We looked for a crystal among 15 crystals that contain nitrogen whose mean nearest-neighbour distance is 2.104 Å, with a tolerance of 0.030 Å. Each candidate was calculated in turn with GFN1-xTB in tblite 0.8.0. We already have the mean atomic mass for all candidates. It is given in the following table.

```json
[
  {"candidate": "V2N (P-31m)", "mean atomic mass (u)": 38.6},
  {"candidate": "B6SbN5 (P-62m)", "mean atomic mass (u)": 21.4},
  {"candidate": "AlB3N4 (P-43m)", "mean atomic mass (u)": 14.4},
  {"candidate": "AlB5N6 (R3)", "mean atomic mass (u)": 13.8},
  {"candidate": "HfTi4CN4 (R3m)", "mean atomic mass (u)": 43.8},
  {"candidate": "Al3InAs3N (Cm)", "mean atomic mass (u)": 54.3},
  {"candidate": "B5P2N3 (R3m)", "mean atomic mass (u)": 15.8},
  {"candidate": "BN (R3m)", "mean atomic mass (u)": 12.4},
  {"candidate": "Ti4C3N (Pm-3m)", "mean atomic mass (u)": 30.2},
  {"candidate": "AlB5P3N3 (P3m1)", "mean atomic mass (u)": 18.0},
  {"candidate": "HfTi5N6 (C2/m)", "mean atomic mass (u)": 41.8},
  {"candidate": "In4As2PN (R3m)", "mean atomic mass (u)": 81.8},
  {"candidate": "Al2Ga2As3N (Cm)", "mean atomic mass (u)": 54.0},
  {"candidate": "HfV5CN5 (P3m1)", "mean atomic mass (u)": 42.9},
  {"candidate": "Si5CN8 (I-4)", "mean atomic mass (u)": 18.9}
]
```

For crystals that contain nitrogen, a higher mean atomic mass usually goes along with a larger mean nearest-neighbour distance, based on earlier results. This helped us choose the next candidate.

1. For AlB5P3N3, our first candidate, we get a mean nearest-neighbour distance of 1.768 Å.
2. This is lower than we want, so we went to HfTi5N6, whose mean atomic mass of 41.8 u is higher. We get 2.055 Å.
3. A straight line through the last two results puts the target at a mean atomic mass of about 45.9 u. Of the candidates left, HfTi4CN4 comes nearest (43.8 u), and it gives 2.088 Å.

This crystal fits the target of 2.104 Å, and the search ends after three runs.